Among 12 lead-doped crystals, a crystal is sought whose change in volume per atom lies within 0.100 % of 4.170 %. The change in volume per atom is obtained candidate by candidate from r2SCAN calculations in the unnamed plane-wave code. The candidates and their distances to the site's neighbours, as known from earlier calculations, are summarised below.

| candidate | crystal structure | defect | mean distance to neighbours (Å) |
|---|---|---|---|
| GaInS3 | R3c | Pb-doped, cell of 40 atoms | 2.775 |
| AlGaIn3Sb5 | R3m | Pb-doped, cell of 40 atoms | 2.936 |
| GaAgO2 | R-3m | Pb-doped, cell of 52 atoms | 2.204 |
| Ga2InP3 | I-4m2 | Pb-doped, cell of 30 atoms | 2.679 |
| Ni4Si3Ge | R3 | Pb-doped, cell of 32 atoms | 2.626 |
| In | I4/mmm | Pb-doped, cell of 27 atoms | 3.371 |
| Co2NiS4 | I4_1/amd | Pb-doped, cell of 28 atoms | 2.591 |
| AlGaInSb2P | C222_1 | Pb-doped, cell of 24 atoms | 2.924 |
| In3AgP2Te2 | P-4m2 | Pb-doped, cell of 32 atoms | 2.862 |
| GaInSbAs | Pmm2 | Pb-doped, cell of 32 atoms | 2.872 |
| AlGaIn2O6 | P-6m2 | Pb-doped, cell of 30 atoms | 2.329 |
| YGaO3 | P6_3cm | Pb-doped, cell of 30 atoms | 2.268 |

The choice among the candidates draws on earlier results for lead-doped crystals, in which those with a larger distance to the site's neighbours mostly have a smaller change in volume per atom.

The first candidate is Pb-doped AlGaInSb2P, whose change in volume per atom comes out as 3.198 %. Since the value falls short of the target, the next candidate was chosen with a smaller distance to the site's neighbours. This is Pb-doped Ga2InP3, at 2.679 Å, and the result was 1.520 %. Against expectation, the value for Pb-doped Ga2InP3 lies further from the target, so the distance to the site's neighbours cannot account for everything. The search is continued nonetheless. Because the result is too low, a candidate with a smaller distance to the site's neighbours followed, namely Pb-doped YGaO3 with 2.268 Å. The calculated value is 4.210 %. This crystal is therefore the one sought, and the search is concluded after three runs.